Goal: find the strain along [0001] under uniaxial stress that brings the minimum direct gap of La2O3 (P-3m1) to 5.600 eV within 0.004 eV, using G0W0@PBEsol calculations in VASP. The crystal structures were relaxed beforehand with PBE. For this check, calculations are possible at -2, -1, 0, +1 and +2 % only, and I cannot add intermediate settings.

A first calculation at 0 % yields 5.577 eV.

The result lies below the target. To see which way the value moves, I made a second run at -1 %. It comes out at 5.555 eV.

A straight line through the last two runs reaches the target at about +1.0 %. The nearest available setting is +1 %, which gives 5.598 eV.

That meets the target within tolerance. I ended the search after three runs.

The table below lists every run described above, in the order I made them.

| strain (%) | minimum direct gap (eV) |
|---|---|
| 0 | 5.577 |
| -1 | 5.555 |
| 1 | 5.598 |